We searched for the pressure that brings the maximum atomic spin moment of La2CoSnO6 (Fm-3m) to 0.87 μB within 0.01 μB, calculating each setting with HSE06 in the unnamed code. The crystal structures had been relaxed beforehand with PBE. The available runs are restricted to 0, 2.5, 5 and 10 GPa, and intermediate settings were not computed.

The search began at 0 GPa, where the value is 2.61 μB. With the first run at an extreme setting giving too high a value, there was only one way to go, and 2.5 GPa was run next, giving 0.87 μB. The target, 0.87 μB, is thus reached within the tolerance after two runs, and the search ends.